## Picking one of the point defects in crystals that contain carbon by its change in volume per atom

Question: which of 10 point defects in crystals that contain carbon reaches a change in volume per atom of 1.26 %, within 0.09 %? Candidates are taken one by one and calculated with PBEsol in Quantum ESPRESSO 7.5. From previous calculations, the distances to the site's neighbours of the candidates are:

```
candidate	crystal structure	defect	mean distance to neighbours (Å)
ScNbCS	R3m	14.3% B	2.29
HfC	I4/mmm	6.25% P, +1% biaxial strain in the (001) plane	2.44
HfTi2CN2	P3m1	25% V	2.11
TiSiC2	P6_3mc	Zr-doped, cell of 32 atoms	2.12
Ti2C	I4_1/amd	N-doped, cell of 24 atoms	2.07
TaVC2	R-3m	W-doped, cell of 28 atoms	2.17
TaNb2CN2	Imm2	10% Hf, +1.5% biaxial strain in the (001) plane	2.23
Zr4HfC2N3	R3m	F-doped, cell of 30 atoms	2.47
Nb2CN	P-6m2	25% Sb	2.67
TiMoC2	R-3m	B-doped, cell of 28 atoms	2.19
```

Among point defects in crystals that contain carbon, a larger distance to the site's neighbours has mostly gone with a larger change in volume per atom in earlier results. The search uses this to pick candidates. The search begins with HfTi2CN2 with 25% V, whose change in volume per atom is -1.72 %. Too low, so a larger distance to the site's neighbours is wanted next. TaNb2CN2 with 10% Hf, with 2.23 Å, gives 0.19 %. The linear estimate from the last two results is a distance to the site's neighbours of about 2.30 Å. The closest remaining candidate is ScNbCS with 14.3% B (2.29 Å). It gives 0.69 %. The value falls short, so the next choice is HfC with 6.25% P, with a larger distance to the site's neighbours of 2.44 Å. It comes out at 1.21 %. So this crystal meets the target 1.26 %, and no further candidates need to be checked.